Which of these 10 crystals of space group Ibam has a density of 3.634 g/cm³, within 0.100 g/cm³? Each candidate is calculated in turn, with r2SCAN+rVV10 in VASP.

The mean atomic mass of each candidate is already known:

| candidate | mean atomic mass (u) |
|---|---|
| CdCl2 | 61.1 |
| GeS2 | 45.6 |
| SiTe2 | 94.4 |
| SiSe2 | 62.0 |
| SiS2 | 30.7 |
| BeCl2 | 26.6 |
| SnS2 | 60.9 |
| BeBr2 | 56.3 |
| SnSe2 | 92.2 |
| GeSe2 | 76.9 |

The choice rests on earlier results for crystals of space group Ibam. In these, the mean atomic mass and the density mostly rise together.

The search begins with SnS2, whose density is 3.503 g/cm³.

The result is below the target. So the next pick is SiSe2, with a higher mean atomic mass of 62.0 u. It gives 3.688 g/cm³.

That is close enough to 3.634 g/cm³. This crystal is the answer.